Using LDA (VWN) in FLEUR, I calculate the band gap of 12 crystals that contain bismuth one by one until one comes to 0.783 eV, within 0.060 eV. The crystal structures come from an earlier relaxation with r2SCAN+D3(BJ). The mean atomic mass is known for all candidates. The table below shows it.

| candidate | mean atomic mass (u) |
|---|---|
| Bi2Te3 (R-3m) | 160.2 |
| Bi2S2ICl (Pmn2_1) | 107.4 |
| Bi8TeSe3 (P3m1) | 169.7 |
| BiSbTe3 (R3m) | 142.7 |
| CuBiTeCl2 (Cmcm) | 94.2 |
| BiSbTe3 (P3m1) | 142.7 |
| Bi2S3 (R-3m) | 102.8 |
| Bi2TeS2 (R-3m) | 121.9 |
| BiSbS3 (R3m) | 85.4 |
| Bi2TeSeS (R3m) | 131.3 |
| LiBiSCl2 (Cmcm) | 63.8 |
| BiTeBr (Pnma) | 138.8 |

For crystals that contain bismuth, a higher mean atomic mass has mostly gone with a smaller band gap in earlier results, and this guides my choice.

I begin the search with Bi2TeS2 and obtain 1.021 eV.

The result is above the target. I therefore choose Bi2TeSeS, with a higher mean atomic mass of 131.3 u, and get 0.819 eV.

This is the crystal I was looking for, so the search ends after two runs.